## Search for the pressure at which GaInHgSe4 (Aem2) reaches a set density

I want to find the pressure at which GaInHgSe4 (Aem2) has a density of 6.349 g/cm³, within 0.020 g/cm³. For this, I run PBEsol calculations in VASP. The protocol allows runs at 0, 0.5, 1 and 2 GPa and at no other settings.

I start at 0 GPa. The result is 6.273 g/cm³.

The result so far is too low. Since pressure raises the density, I move to 0.5 GPa, which gives 6.362 g/cm³.

The result lies within the tolerance. I end the search after two runs.

Interpolating the results, exactly 6.349 g/cm³ corresponds to about 0.427 GPa.